**Searching point defects in crystals that contain aluminium for a wanted substitution energy**

I looked for a substitution energy of 4.0 eV, within 0.1 eV, among 9 point defects in crystals that contain aluminium. Each candidate was calculated in turn, using r2SCAN in the unnamed code.

From earlier calculations, the candidates have the following changes in volume per atom.

```
candidate,crystal structure,defect,change in volume (%)
MgAl2Cu,Cmcm,"Li-doped, cell of 48 atoms",-0.2
AlGa2InAs4,R3m,"Zn-doped, cell of 48 atoms",-0.2
AlAs,NiAs type,"Si-doped, cell of 72 atoms",0.0
AlN,wurtzite,"Nb-doped, cell of 48 atoms",1.5
TiAl3,Cu3Au type,"Zr-doped, cell of 32 atoms",1.3
AlPt,P2_13,"Cu-doped, cell of 32 atoms",-0.4
MnAl2FeRh4,P4/mmm,"Mg-doped, cell of 32 atoms",0.1
Ti2AlC,P6_3/mmc,"N-doped, cell of 32 atoms",-0.7
Al,hcp,"Bi-doped, cell of 48 atoms",2.8
```

For point defects in crystals that contain aluminium, earlier results show a clear trend. A larger change in volume per atom usually means a higher substitution energy. So I picked candidates with that in mind.

The first candidate was Zn-doped AlGa2InAs4. Its substitution energy came out at 0.8 eV.

Too low. Next was Nb-doped AlN, with a larger change in volume per atom of 1.5 %. The result was 4.0 eV.

This one fits, so I stopped here.